I looked for the share of Se replaced by Te that brings the lattice parameter c of ZnIn2Se4 (I-42m) to 11.937 Å, within 0.040 Å, using PBEsol in VASP. The calculations can only be done at 0, 25, 50, 75 and 100 %. Any answer has to come from that set.

Starting at 100 %, the result is 12.176 Å.

That first value was too high, and because it came from the setting at the edge of the range, there's just one direction left to try. 50 % came next and gave 11.622 Å.

From the last two runs, a linear estimate gives about 78 %. The next run is at 75 %, the closest setting available, and it gives 11.943 Å.

That's within the tolerance, so the search is done.